For MoO3 (single layer), the question is which biaxial strain in its plane gives an ionisation energy of 8.60 eV, within 0.01 eV. Calculations with revTPSS, run in VASP 6.6.1, are used to answer it. The data set covers the settings -1.2, 0, +1.2 and +2.4 % and no others.

The search starts at 0 %, and the value there is 8.53 eV.

The value is below the target. One run alone does not show the direction, so we try +2.4 % next and obtain 8.67 eV.

Drawing a straight line through the last two points gives about +1.2 % for the target. The nearest setting we can use is +1.2 %. It gives 8.60 eV.

That result is close enough to the target of 8.60 eV, and no further runs are needed.